This entry records the search for a crystal, among 13 crystals that contain selenium, with a density of 4.17 g/cm³, within 0.10 g/cm³. The density is calculated with CHGNet 0.3.0 in the chgnet package, one candidate at a time.

The table below gives the known mean atomic mass for every candidate.

```
candidate,mean atomic mass (u)
HgSe (wurtzite),139.78
ZnCdSe2 (R3m),83.93
ZnHgSeS (P3m1),94.25
Sc2GeTe2Se2 (Imm2),82.24
Ba2TeSe (P4/mmm),120.31
BeSe (zinc blende),43.99
ZnSe (wurtzite),72.18
Pb2SeS (P4/nmm),131.36
Lu2SeO2 (P-3m1),92.18
CuRh2Se4 (spinel),83.61
ZnCdSe2 (P3m1),83.93
Ti3SeS2 (Cm),47.78
Sn4Se3S (Pm-3m),92.98
```

For crystals that contain selenium, previous results show a tendency for the density to be higher where the mean atomic mass is higher. This is used to guide the search.

Ba2TeSe is taken as the starting candidate, and its density is found to be 4.89 g/cm³. With the value too high, ZnHgSeS is chosen next for its lower mean atomic mass of 94.25 u. The calculation returns 6.25 g/cm³. The result for ZnHgSeS moved away from the target, contrary to the rule of thumb, which shows that the mean atomic mass alone does not decide the outcome. The search continues. With the value too high, Ti3SeS2 is chosen next for its lower mean atomic mass of 47.78 u. The calculation returns 5.04 g/cm³. That is too high, so the next candidate has a lower mean atomic mass: BeSe, at 43.99 u. It gives 4.23 g/cm³. This crystal therefore meets the target of 4.17 g/cm³ within the tolerance and is the one sought.